Screening crystals that contain aluminium for a target minimum optical phonon frequency

We look among 14 crystals that contain aluminium for one with a minimum optical phonon frequency of 61.99 cm⁻¹, within 2.00 cm⁻¹. Each candidate is calculated separately with EAM in LAMMPS 22 Jul 2025.

The bulk modulus of every candidate is already known from previous calculations. The values are collected here:

| candidate | bulk modulus (GPa) |
|---|---|
| AlAgPt2W12 (P2/m) | 293 |
| Al3Cu4Ag3 (P3m1) | 111 |
| AlCu2Pt (P-3m1) | 93 |
| AlCo2Cu (P3m1) | 90 |
| AlCu2Ag (R3m) | 115 |
| TiAl2Ag (R3m) | 83 |
| Al5CoPt (Cm) | 107 |
| Al5Ag3 (P4/mmm) | 101 |
| Al5Cu (Cmmm) | 148 |
| Al5Ni2 (R-3m) | 116 |
| Al3NiAg (R3m) | 97 |
| AlCuPt2 (I-4m2) | 209 |
| Ti2Al5Pt (P2) | 102 |
| AlCu5 (P2/m) | 146 |

For crystals that contain aluminium, earlier results suggest a simple rule: a higher bulk modulus usually means a higher minimum optical phonon frequency. We let this rule steer the search. Our first candidate, Al5Ni2, gives 66.56 cm⁻¹. The value exceeds the target, so Al3Cu4Ag3, with a lower bulk modulus of 111 GPa, comes next and gives 26.00 cm⁻¹. As the value falls short of the target, the next candidate is chosen with a higher bulk modulus. This is AlCu2Ag (115 GPa), which yields 60.78 cm⁻¹. So this is the crystal we were looking for.